### Pressure needed for a given volume per atom in Al3Cu2Ru5 (P2/m)

Question: at which pressure does the volume per atom of Al3Cu2Ru5 (P2/m) reach 12.43 Å³, within 0.05 Å³? Calculations with PET-OMat-S in UPET answer it. Runs are possible only at the following settings: 0, 5, 10, 15 and 20 GPa.

A first run at 0 GPa yields 13.30 Å³. 5 GPa is chosen next, because the value is too high and pressure lowers the volume per atom. It gives 12.99 Å³. Drawing a straight line through the last two results puts the target near 14.0 GPa. The run at 15 GPa, the nearest setting, gives 12.46 Å³. The result is close enough to 12.43 Å³, and the search is complete after three runs.

Every run made so far is collected below, earliest first.

| pressure (GPa) | volume per atom (Å³) |
|---|---|
| 0 | 13.30 |
| 5 | 12.99 |
| 15 | 12.46 |